### Selecting from crystals that contain aluminium by volume per atom

The candidates are 15 crystals that contain aluminium. The goal is a volume per atom of 31.2 Å³, within 0.6 Å³. Each candidate is calculated separately with WC in SIESTA 5.4.2.

The mean atomic mass of every candidate is already known and is listed below.

| candidate | structure | mean atomic mass (u) |
|---|---|---|
| ScAlGaInO6 | R3 | 35 |
| TaAlO4 | I4_1md | 45 |
| Nb2AlC | R-3m | 56 |
| Ti4AlCoN2 | P-6m2 | 38 |
| ScAlN2 | P3m1 | 25 |
| Al2SbAs | P3m1 | 63 |
| AlGa7Sb3As5 | Cm | 78 |
| AlGa3O6 | R3 | 33 |
| AlIn3Sb3P | Amm2 | 96 |
| AlBiO3 | R-3c | 57 |
| ZrAlWC | P6_3mc | 79 |
| Zn2AlInO5 | P6_3/mmc | 39 |
| Ti2Al3Co | P4mm | 39 |
| Al2AsP | R3m | 40 |
| Al2PN | P3m1 | 25 |

In earlier results for crystals that contain aluminium, the mean atomic mass and the volume per atom mostly rise together. Candidates with a higher mean atomic mass are therefore expected to have a larger volume per atom. This guides the choice. Ti2Al3Co is calculated first. It gives 14.6 Å³. The result lies below the target. The search moves to a higher mean atomic mass. The next candidate is ZrAlWC, with 79 u. It yields 14.8 Å³. The value is too low. AlIn3Sb3P is calculated next, because its mean atomic mass of 96 u is higher. The result is 31.2 Å³. The target of 31.2 Å³ is met by this crystal. The search stops after three runs.